This page records a search for the shear strain between [001] and [100] that brings the mean nearest-neighbour distance of CoNi4Si10 (I4/m) to 2.3070 Å (tolerance 0.0007 Å), using PBEsol in VASP. The only settings available for runs are 0, +1.5, +3 and +4.5 %.

At 0 % the result is 2.3097 Å. Since the starting setting was already an extreme one and the result was too high, I could only move in one direction. The next run, with +3 %, gives 2.3018 Å. A straight line through the last two runs reaches the target at about +1.0 %. The nearest setting available is +1.5 %, which gives 2.3066 Å. This lies within the tolerance, which ends the search after three runs.